Which of 14 crystals that contain scandium has a mean nearest-neighbour distance of 2.7074 Å, within 0.0300 Å? Each candidate is calculated in turn. The calculations use PBEsol in VASP. The table below gives the known mean atomic mass of each candidate.

```
candidate       structure  mean atomic mass (u)
LuScO3               R-3c                  53.6
Sc2AlGaN4            P3m1                  30.3
CsKScAgCl6         P4/nmm                  53.8
Sc2In2As3N         I4/mmm                  69.8
Sc2Al2GaSb5          Imm2                  82.2
ScNiSb       half-Heusler                  75.1
ScTaO4               C2/c                  48.3
Sc2AsN                 Cm                  44.7
Y2Sc2BN5              R3m                  34.9
ScGa3In2N6           P3m1                  47.3
CsScI4               Cmmm                 114.2
LuScAs2O8           I-4m2                  41.5
Sc5Ga3           P6_3/mcm                  54.2
YSc3InN5             Cmmm                  40.9
```

Earlier results for crystals that contain scandium show a trend. Those with a higher mean atomic mass mostly have a larger mean nearest-neighbour distance. This guides the choice. The rule applies only to crystals that contain scandium.

The opening candidate is Sc5Ga3, with a result of 2.8094 Å. That is too high. The next candidate has a lower mean atomic mass. It is ScTaO4, with a mean atomic mass of 48.3 u. It gives 1.9452 Å. A straight line through the last two results puts the target at a mean atomic mass of about 53.5 u. Of the remaining candidates, LuScO3 comes nearest, at 53.6 u. It gives 2.0083 Å. That is too low. The next candidate has a higher mean atomic mass. It is CsKScAgCl6, with a mean atomic mass of 53.8 u. It gives 2.7084 Å. The match is found. The search ends here, after four runs.